**Tuning the mean nearest-neighbour distance of Ga2SbAs (R3m) through the biaxial strain in the (0001) plane**

The mean nearest-neighbour distance of Ga2SbAs (R3m) should come to 2.4720 Å, within 0.0010 Å. Runs with LDA in CP2K 2026.2 search for the biaxial strain in the (0001) plane that gives it. The only available settings are -2.25, -1.5, -0.75 and 0 %.

A first run at -0.75 % yields 2.4782 Å. Because stretching a crystal usually moves its atoms apart, a value that is too high points to -1.5 % as the next setting. It gives 2.4713 Å. With 2.4713 Å at -1.5 %, the target is reached after two runs.